Which strain along [1-100] under uniaxial stress brings the volume per atom of ScGaIn2O6 (R3) to 11.929 Å³, within 0.007 Å³, was established by successive SevenNet-l3i5+D3(BJ) calculations with SevenNet 0.13.0. Only the settings -2, -1, 0, +1 and +2 % can be examined, as the runs are restricted to these values.

The first calculation, at 0 %, gives 11.891 Å³.

It is known that stretching a crystal usually gives it more volume. As the result so far was too low, the search continued with +2 %, yielding 11.960 Å³.

A straight line through the last two results reaches the target at about +1.1 %. The nearest available setting is +1 %, which gives 11.925 Å³.

That result falls within the tolerance, which brought the search to an end.

The following table gathers all of the runs described above, arranged in the order in which they were made.

<table>
<tr><th>strain (%)</th><th>volume per atom (Å³)</th></tr>
<tr><td>0</td><td>11.891</td></tr>
<tr><td>2</td><td>11.960</td></tr>
<tr><td>1</td><td>11.925</td></tr>
</table>